Question: what biaxial strain in the (001) plane gives ZrRu (CsCl type) a mean nearest-neighbour distance of 2.7990 Å, within 0.0030 Å? The runs below use r2SCAN as implemented in the unnamed code. I can run calculations only at the following settings: -2.4, -1.2, 0, +1.2 and +2.4 %.

Run one, at 0 %: 2.8232 Å.

Result so far: too high. It is known that stretching a crystal usually moves its atoms apart, which points to −1.2 %. That run gives 2.8078 Å.

The linear estimate from the last two runs is about −1.9 %. I run the closest setting, −2.4 %, and get 2.7935 Å.

I found no setting that works. The target of 2.7990 Å lies between the results for −2.4 % and −1.2 %, which are neighbours in the list, yet both miss the tolerance. Closest: −2.4 %, with 2.7935 Å. Linear interpolation puts the target near −1.9 %.